Our goal here is a band gap of 1.14 eV for TlAgI2 (I4/mcm), within 0.01 eV. We vary the biaxial strain in the (001) plane and calculate each setting with LDA (VWN) in FLEUR. The geometry comes from another method: we relax each crystal structure with PBEsol before computing anything else. Here the calculations cover -1, -0.5, 0, +0.5 and +1 % and no other settings.

The first run, at 0 %, gives 1.19 eV. We need a lower value but can't tell the direction from one run, so we check -0.5 %. It gives 1.22 eV. The linear estimate from the last two runs puts the target at about +0.83 %. So we go to +1 %, the nearest setting we have, which gives 1.14 eV. That falls inside the tolerance around the target, and we are done after three runs.

The table below lists every run from above, in the order we ran them.

| strain (%) | band gap (eV) |
|---|---|
| 0 | 1.19 |
| -0.5 | 1.22 |
| 1 | 1.14 |